The question here is at which pressure the lattice parameter c of MgAl2SnO6 (R32) reaches 12.491 Å, within 0.020 Å, and we answer it with rigid-ion Morse calculations in LAMMPS. What we have to work with is a fixed set of settings, namely 0, 4, 8 and 12 GPa.

Beginning at 4 GPa, the result is 12.640 Å. What we have so far is too high. Physics helps here: pressure usually shortens the lattice parameters. Following that, the next setting is 8 GPa, and it gives 12.536 Å.

Right direction, not enough distance, so we push on to 12 GPa, which gives 12.441 Å. So 8 GPa and 12 GPa sit next to each other in the list of settings, and the target, 12.491 Å, falls between their results, yet neither is close enough. The best we can do is 8 GPa, which gives 12.536 Å. Drawing a straight line between the two results, the target would be reached at about 9.9 GPa.